The target is a volume per atom of 11.411 Å³ for ZrMoN2 (P-6m2). A deviation of up to 0.010 Å³ is acceptable. We change the biaxial strain in the (0001) plane and calculate with MACE-MPA-0 in MACE 0.3.16. Keep in mind that only a few settings are available. They are 0, +0.5, +1 and +1.5 %.

Let us start with +0.5 %. The result is 11.303 Å³. The current value is too low. Here the physics helps, since stretching a crystal usually gives it more volume. The next setting is therefore +1.5 %. It gives 11.445 Å³. One result is above the target and one is below. They come from +0.5 % and +1.5 %. So we run at +1 %, between them, and obtain 11.373 Å³. No setting hits the target this time. The neighbours +1 % and +1.5 % give results on either side of 11.411 Å³. Neither is within the tolerance. The nearer one is +1.5 %, at 11.445 Å³. If we join the two results with a straight line, it reaches the target at about +1.26 %.